Finding the pressure that gives PbTe (rock salt) a specified minimum direct gap

The task is to find the pressure at which the minimum direct gap of PbTe (rock salt) reaches 0.78 eV, within 0.01 eV. This is answered by calculations with PBE in CP2K 2026.2. The settings for which runs can be made are limited to 0, 0.5, 1 and 2 GPa. Values between or beyond these cannot be calculated.

A first run is made at 0 GPa. It gives 0.80 eV.

The first run, at the extreme setting, gave a value that was too high, which leaves only one direction open. The run at 0.5 GPa comes next and yields 0.78 eV. This is within the tolerance, and the search ends here.